## Tuning the volume per atom of Ga5As3P2 (R3m) by strain along [11-20] under uniaxial stress

Goal: find the strain along [11-20] under uniaxial stress at which the volume per atom of Ga5As3P2 (R3m) reaches 21.168 Å³, within 0.010 Å³. Calculated with PET-OMAD-S+D3(BJ) in UPET. The available settings are 0, +0.75, +1.5 and +2.25 %. Nothing in between can be run.

First run at 0 %: 20.985 Å³. Value too low at this point. Stretching a crystal usually gives it more volume, so we try +0.75 % next. The run gives 21.055 Å³. From a straight line through the last two results: about +1.96 %. Nearest setting, +2.25 %, gives 21.193 Å³. The target sits between +0.75 % and +2.25 %. So +1.5 % next. Value: 21.125 Å³. Target 21.168 Å³ sits between +1.5 % and +2.25 %. No available setting in between. Neither result is within the tolerance. Closest: +2.25 %, 21.193 Å³. Straight-line estimate for the target: about +1.97 %.

Table of runs, in order:

```json
[
  {"strain (%)": 0, "volume per atom (Å³)": 20.985},
  {"strain (%)": 0.75, "volume per atom (Å³)": 21.055},
  {"strain (%)": 2.25, "volume per atom (Å³)": 21.193},
  {"strain (%)": 1.5, "volume per atom (Å³)": 21.125}
]
```